For CdO (rock salt), we want a volume per atom of 15.614 Å³ (within 0.400 Å³) and ask which share of O replaced by S gives it. Calculations with PBEsol in the unnamed code were used to find out. Only the settings 0, 25, 50, 75 and 100 % were possible for the runs.

The first run, at 0 %, gives 12.897 Å³. The value from the first run, at the extreme setting, was too low. With only one direction left to go, we moved on to 25 %. This run gave 14.639 Å³. Drawing a straight line through the last two results puts the target near 39 %, so we ran the closest available setting, 50 %, and got 16.413 Å³. Neither 25 % nor 50 % gets within the tolerance of the target, even though 15.614 Å³ lies between their results and no setting lies between them. The best we have is 50 % at 16.413 Å³. Interpolating linearly gives an estimate of about 39 %.